The aim here is to find the strain along [0001] under uniaxial stress at which TiVCN (R3m) has a density of 5.50 g/cm³, give or take 0.01 g/cm³. Each run uses r2SCAN in VASP. The available settings are limited to -1.2, 0, +1.2 and +2.4 %.

First up is 0 %, giving 5.58 g/cm³. So far the result is too high, and stretching a crystal usually lowers its density. That points to +1.2 %, and the run there gives 5.54 g/cm³. A straight line through the last two runs reaches the target at about +2.4 %. The nearest available setting is +2.4 %, which gives 5.50 g/cm³. This is close enough to 5.50 g/cm³, and the search ends.